Finding the strain along [0001] under uniaxial stress that gives Fe2S3 (R-3c) a chosen mean nearest-neighbour distance

Which strain along [0001] under uniaxial stress gives Fe2S3 (R-3c) a mean nearest-neighbour distance of 2.215 Å within 0.001 Å? Runs with PBEsol in VASP answer this. The available settings are limited to -3, -1.5, 0, +1.5 and +3 %.

Run 1 at -1.5 %: 2.208 Å.

Current value: too low. Because stretching a crystal usually moves its atoms apart, the search moves to +1.5 % and obtains 2.215 Å. That matches 2.215 Å within tolerance, and the search stops here, after two runs.